A survey of crystals of space group Pmn2_1 for a chosen mean nearest-neighbour distance

Out of 11 crystals of space group Pmn2_1, we look for a crystal whose mean nearest-neighbour distance comes to 1.904 Å, allowing 0.030 Å. Its mean nearest-neighbour distance is computed candidate by candidate with r2SCAN in VASP. We already have the mean atomic mass for all candidates, and it is listed below.

```
candidate   mean atomic mass (u)
ZrGeO4                        38
PtIrGe2                      133
CoNiSiGe                      55
MnCu2GeS4                     48
AlGaPN                        35
ZrHfSi2                       81
B2AsN                         28
ScTaRu2Si2                    81
Cu3PSe4                       67
Li2CdGeS4                     41
AlInAsP                       62
```

Since earlier results for crystals of space group Pmn2_1 show that a higher mean atomic mass mostly goes with a larger mean nearest-neighbour distance, the mean atomic mass of each candidate serves as a guide in choosing which one to try.

1. The first candidate is ScTaRu2Si2, and its mean nearest-neighbour distance comes out as 2.524 Å.
2. Because the last value is too high, the next candidate should have a lower mean atomic mass. B2AsN, at 28 u, is chosen and yields 1.706 Å.
3. From the last two points, a straight line reaches the target at a mean atomic mass of about 41 u. We therefore calculate Li2CdGeS4, whose mean atomic mass of 41 u is closest, and obtain 2.303 Å.
4. If the last two results are joined by a straight line, the target falls at a mean atomic mass of about 32 u. The nearest candidate still available is AlGaPN, at 35 u, with a result of 2.024 Å.

The results gathered so far, read alongside the rule that steered the search, point to a mean atomic mass somewhere between 28 u and 35 u for the crystal we are looking for. None of the remaining candidates lies in that range, so the search stops here. Of all the crystals computed, AlGaPN came nearest, at 2.024 Å.